**Finding the strain along [001] under uniaxial stress that gives AlGa2SbAs2 (Cm) a chosen minimum direct gap**

This section describes how I searched for the strain along [001] under uniaxial stress at which the minimum direct gap of AlGa2SbAs2 (Cm) equals 0.437 eV within 0.005 eV, with calculations at the PBE level in Quantum ESPRESSO. Only -2.25, -1.5, -0.75 and 0 % can be used as settings.

A first run at 0 % results in 0.333 eV. The value from the first run, taken at an end of the range, was too low. The settings left to try all lie on the same side of it. Of these, −0.75 % is next, with a result of 0.371 eV. A straight line through the last two runs reaches the target at about −2.05 %. The nearest available setting is −2.25 %, which gives 0.439 eV. This is within the tolerance of the target, so I stopped the search here.